Selection from crystals with the zinc-blende structure for a given minimum direct gap

Looking among 11 crystals with the zinc-blende structure for a minimum direct gap of 2.99 eV within 0.10 eV. Minimum direct gap is calculated for one candidate at a time, with PBEsol in VASP. Before these runs, each structure was relaxed with PBE. Known mean atomic mass of the candidates:

<table>
<tr><th>candidate</th><th>mean atomic mass (u)</th></tr>
<tr><td>AlAs</td><td>51.0</td></tr>
<tr><td>AlN</td><td>20.5</td></tr>
<tr><td>ZnTe</td><td>96.5</td></tr>
<tr><td>InP</td><td>72.9</td></tr>
<tr><td>TiC</td><td>29.9</td></tr>
<tr><td>GeC</td><td>42.3</td></tr>
<tr><td>AlP</td><td>29.0</td></tr>
<tr><td>SiC</td><td>20.0</td></tr>
<tr><td>BAs</td><td>42.9</td></tr>
<tr><td>GaN</td><td>41.9</td></tr>
<tr><td>SiGe</td><td>50.4</td></tr>
</table>

For crystals with the zinc-blende structure, earlier results link a higher mean atomic mass mostly to a smaller minimum direct gap, which guides the next choice.

Run 1 is InP, with minimum direct gap at 0.35 eV.

The value lies below the target, and a candidate with a lower mean atomic mass is taken: AlP (29.0 u), which gives 2.97 eV.

It is within tolerance, so this is the crystal sought.